The goal is a lattice parameter a of 6.168 Å for SnTe (rock salt), within 0.010 Å. We vary the pressure and calculate with PBEsol in VASP 6.6.1. Calculations are available only at 0, 1.5, 3 and 6 GPa.

The first run, at 0 GPa, gives 6.286 Å.
So far the value is too high. The next setting is 1.5 GPa, chosen because pressure usually shortens the lattice parameters. It gives 6.224 Å.
Drawing a straight line through the last two results points to about 2.9 GPa. At the nearest setting, 3 GPa, the result is 6.170 Å.
This is within the tolerance of the target, so the search stops.